We want to find the biaxial strain in the (0001) plane at which Se (P3_221) has a mean nearest-neighbour distance of 2.436 Å, to within 0.001 Å. The calculations use PBE+D3(BJ) in GPAW 26.7.0. Calculations can be done at -1.6, -0.8, 0, +0.8 and +1.6 % and at no other settings.

A first run at 0 % comes out at 2.445 Å. That is too high, and one run cannot tell us which way to go, so we try +0.8 % next. It gives 2.441 Å. From a linear estimate, the target should lie near +1.80 %. The closest setting available is +1.6 %, giving 2.437 Å. That meets the target, so we stop after three runs.